Using SevenNet-l3i5 in SevenNet 0.13.0, we compute the density of 11 crystals that contain sulfur one by one until a candidate reaches 5.35 g/cm³ within 0.10 g/cm³.

For every candidate, the mean atomic mass is already known and appears in the table below.

```
candidate    structure  mean atomic mass (u)
Cu2HgGeS4        I-42m                 66.07
Cd3HgS4             Cm                 83.26
Zn2Cd2Se3S          Pm                 78.07
Cd2SeS          P4/nmm                 83.96
Zr2HfTiS6O2         C2                 52.76
Ag2HgSnS4         Ama2                 82.91
Ag3SF2            Immm                 65.61
SiGe3S8             C2                 41.87
GaAgHg2S4       Pmn2_1                 88.38
Ba3Zr2S7        I4/mmm                 68.24
Na4CaCS          P-6m2                 25.16
```

Earlier results for crystals that contain sulfur show that those with a higher mean atomic mass mostly have a higher density, and this guides the choice of candidates. GaAgHg2S4 comes first, with a calculated density of 5.96 g/cm³. A lower mean atomic mass should lower the result, so we calculate Zn2Cd2Se3S, with 78.07 u, and find 5.01 g/cm³. From a straight line through the two most recent results, the target corresponds to a mean atomic mass of about 81.76 u. The closest remaining crystal is Ag2HgSnS4 (82.91 u), with a result of 5.37 g/cm³. This crystal is therefore the one we look for, and the search ends.